A search over the share of Te replaced by Se for a target mean nearest-neighbour distance of HgTe (zinc blende)

We seek the share of Te replaced by Se at which HgTe (zinc blende) has a mean nearest-neighbour distance of 2.646 Å. A deviation of 0.005 Å is accepted. The mean nearest-neighbour distance is calculated with Stillinger-Weber, using LAMMPS. Runs are possible at 0, 25, 50, 75 and 100 %, and at no other setting.

At 100 %, the starting point, the value is 2.634 Å.

The value from the first run is too low. That run used the outermost setting, so nothing lies further in that direction. We therefore turn to 50 %, and obtain 2.686 Å.

The target lies between the results at 50 % and 100 %. The next run is therefore at 75 %, between the two. It gives 2.661 Å.

The target of 2.646 Å falls between the results of 75 % and 100 %, which are adjacent settings. Both miss the tolerance. We therefore report 100 % as the closest, with 2.634 Å. A linear estimate gives about 89 % for the target.